Finding the strain along [100] under uniaxial stress that gives In2AsP (Cm) a chosen mean nearest-neighbour distance

We look for the strain along [100] under uniaxial stress at which the mean nearest-neighbour distance of In2AsP (Cm) reaches 2.618 Å, within 0.001 Å, using PBE in VASP 6.6.1. We can run at -2, -1, 0, +1 and +2 % only.

First, at -1 %: 2.607 Å.

The value so far is too low. Since stretching a crystal usually moves its atoms apart, the next run uses +1 %, which gives 2.616 Å.

Not far enough yet. The next run, at +2 %, yields 2.621 Å.

The search ends without a match. Between the neighbouring settings +1 % and +2 % the results bracket 2.618 Å, but both miss the tolerance. +1 % comes closest at 2.616 Å. Interpolating linearly, the target would be reached at about +1.4 %.

Each of the runs just described is listed below, in the order in which it was made.

| strain (%) | mean nearest-neighbour distance (Å) |
|---|---|
| -1 | 2.607 |
| 1 | 2.616 |
| 2 | 2.621 |